Goal: find the biaxial strain in the (010) plane at which the density of LaScAl2O6 (Imm2) equals 5.24 g/cm³ to within 0.01 g/cm³. Method: PBEsol calculations in VASP. Only the following settings can be used in a run: 0, +1.5, +3 and +4.5 %.

Starting at 0 %, the calculation gives 5.43 g/cm³. At this point the result is too high. It is known that stretching a crystal usually lowers its density. Applying this, the next setting is +1.5 %, and the run gives 5.33 g/cm³.

The linear estimate from the last two runs is about +2.9 %. At +3 %, the nearest available setting, the result is 5.23 g/cm³. The value is close enough to the target of 5.24 g/cm³, so no further run is needed.